Among 10 crystals that contain selenium, the aim was to find one with a minimum direct gap of 0.600 eV within 0.060 eV. The minimum direct gap was calculated for one candidate at a time with optPBE-vdW in VASP. The volume per atom of each candidate, known from earlier calculations, is listed below.

```
candidate           volume per atom (Å³)
ZnCuAgSiSe4 (I-4)                  23.76
MoSe2 (R3m)                        21.66
ZnAlPSe (R3m)                      22.26
Sn3TeSe5 (R3)                      28.90
MgCuAgSiSe4 (I-4)                  24.46
Zn3Be2Se4S (I-4m2)                 20.59
MgCdSe2 (R3m)                      28.53
Sb2TeSe2 (R3m)                     30.43
PdSe2 (P2_1/c)                     23.41
ScGe2BiSe5 (R3m)                   26.82
```

Candidates were selected using the trend found earlier for crystals that contain selenium: a larger volume per atom mostly came with a smaller minimum direct gap.

Starting with MoSe2, we obtained 1.390 eV. The next candidate, ScGe2BiSe5, was chosen for its larger volume per atom of 26.82 Å³, because the previous value was too high. It gave 0.459 eV. As the last result was too low, the search moved to a smaller volume per atom and took MgCuAgSiSe4 (24.46 Å³), giving 0.564 eV. With this result, the crystal that was looked for had been found.